Target: a density of states near the Fermi level of 0.130 states/eV per atom, within 0.030 states/eV per atom. Candidates: 13 crystals that contain tungsten. Each is calculated in turn with LDA in PySCF 2.15.1. Before these calculations, all structures had been relaxed with r2SCAN.

The table lists the mean atomic mass of all candidates, known beforehand.

| candidate | mean atomic mass (u) |
|---|---|
| WSi2 (I4/mmm) | 80.0 |
| NbW (Cmme) | 138.4 |
| WMoSi4 (Cmmm) | 65.4 |
| Rh2WMo (P4/mmm) | 121.4 |
| TaW2Si6 (C2/m) | 79.7 |
| WMoSi2Ge2 (Cmmm) | 80.2 |
| TaWSi2Ge2 (Cmmm) | 94.4 |
| Pt2WMo (Pmm2) | 167.5 |
| W2Mo3 (C2/m) | 131.1 |
| AlWMo2 (Ama2) | 100.7 |
| WMoSi3Ge (P4mm) | 72.8 |
| TaNb2AlW4 (P4/mmm) | 141.1 |
| Ru2WMo (P4/mmm) | 120.5 |

Trend for crystals that contain tungsten: higher mean atomic mass, mostly higher density of states near the Fermi level. Used to guide the search.

The search starts with TaWSi2Ge2. The result is 0.230 states/eV per atom. Too high, so the search moves to a lower mean atomic mass. WMoSi2Ge2 has 80.2 u and gives 0.168 states/eV per atom. The last two results, joined by a straight line, point to a mean atomic mass of about 71.5 u. WMoSi3Ge, at 72.8 u, is the closest left. It gives 0.117 states/eV per atom. This is the one that was looked for, with the target of 0.130 states/eV per atom met.